## Search over biaxial strain in its plane for a target film height of Si2AsP (single layer)

At which biaxial strain in its plane does the film height of Si2AsP (single layer) reach 4.72 Å, within 0.01 Å? Calculations with PET-OMAD-S in UPET are used to find it. The available settings are 0, +1, +2 and +4 %, and runs at any other setting are not possible.

Starting at 0 % gives 4.76 Å. The value from the first run, taken at a range limit, exceeds the target. The search continues on the one open side with +2 %, which gives 4.68 Å.

From the last two runs, a linear estimate gives roughly +1.0 %. The closest setting that can be used is +1 %. It yields 4.72 Å. This is within the tolerance, and the search ends after three runs.

All runs from the text above, in order of execution, are collected in the table below.

<table>
<tr><th>strain (%)</th><th>height (Å)</th></tr>
<tr><td>0</td><td>4.76</td></tr>
<tr><td>2</td><td>4.68</td></tr>
<tr><td>1</td><td>4.72</td></tr>
</table>